Task: find, among 14 crystals that contain indium, a crystal whose volume per atom is 12.669 Å³ (tolerance 0.800 Å³). Method: PBE+D3, program: CP2K 2026.2, one candidate per run.

For each candidate, the mean atomic mass is already available:

| candidate | mean atomic mass (u) |
|---|---|
| InAu (CsCl type) | 155.9 |
| AlIn5Sb4N2 (Pm) | 93.0 |
| AlGaIn2Sb4 (P-4m2) | 101.7 |
| In4B4Sb5As3 (Pmm2) | 83.5 |
| In3AsP2 (Imm2) | 80.2 |
| Ga4InSb5 (I-4m2) | 100.3 |
| In2O3 (R3m) | 55.5 |
| In2GeSnO6 (R3) | 51.7 |
| GaInCu2O4 (P-3m1) | 47.0 |
| AlGa2InBi2As2 (Pm) | 106.1 |
| AlInSbAs (Pmm2) | 84.6 |
| AlIn2AsN2 (P3m1) | 59.9 |
| In4Te2SeS (P3m1) | 103.2 |
| InBi2SbS6 (Cm) | 84.7 |

Earlier results for crystals that contain indium show that those with a higher mean atomic mass mostly have a larger volume per atom. This guides the choice of the next candidate.

For AlIn2AsN2, the first candidate, the calculated volume per atom is 17.457 Å³. The value is above the target. The next candidate, In2GeSnO6, has a lower mean atomic mass of 51.7 u and yields 13.304 Å³. The tolerance is met, and the search ends with this crystal.